Calculations with rev-vdW-DF2 in VASP are used to determine the strain along [11-20] under uniaxial stress at which the volume per atom of GeSb2Te3Se (R3m) equals 29.596 Å³, within 0.010 Å³. It is assumed that runs are possible at -2.25, -1.5, -0.75 and 0 % and at no other settings.

First, the calculation is carried out at 0 %. The result is 29.750 Å³.

It is known that stretching a crystal usually gives it more volume. With the current value too high, the setting is therefore moved to -1.5 %, and 29.594 Å³ is obtained. Since this lies within the tolerance, no further run is needed.